The question addressed here is which biaxial strain in the (001) plane yields a volume per atom of 32.78 Å³ for In3Sb2As (Imm2), within 0.03 Å³. It is answered by PBEsol calculations in the unnamed code. Runs are possible at 0, +0.75, +1.5 and +2.25 % only, and no other settings were considered.

The initial run is performed at +0.75 % and gives 32.57 Å³.

It is known that stretching a crystal usually gives it more volume. With the value so far too low, +1.5 % was therefore calculated next, giving 32.77 Å³.

Since the deviation from 32.78 Å³ is within the tolerance, this setting was accepted and the search was terminated after two runs.